To find a crystal with a minimum direct gap of 0.656 eV (tolerance 0.090 eV) among 10 crystals that contain cadmium, we calculated candidates individually with PBEsol in GPAW 26.7.0. Below, the candidates are listed together with their volume per atom, taken from earlier calculations.

```
candidate	structure	volume per atom (Å³)
Mg2Cd2Te3S	Pmm2	30.7
Y2CdSe4	P3m1	32.6
Cd3TeSeS	Imm2	28.6
BaCdWMoO8	I-4	14.3
KLiCdTe2	I-4m2	30.0
Nb2Cd2O7	Fd-3m	12.6
MgCd3Te2Se2	Pm	30.6
ZnCdW2O8	P2	11.7
ZnCd3Te4	Cm	32.3
ZnCd4Se3S2	Imm2	25.3
```

The choice of the next candidate was based on earlier results for crystals that contain cadmium, in which a larger volume per atom mostly accompanies a smaller minimum direct gap.

We began with Cd3TeSeS, whose minimum direct gap comes out as 0.457 eV.

Being too low, the value calls for a smaller volume per atom. For ZnCd4Se3S2, with 25.3 Å³, the result is 0.700 eV.

Since its value matches the target of 0.656 eV within the tolerance, this crystal is the one that was looked for.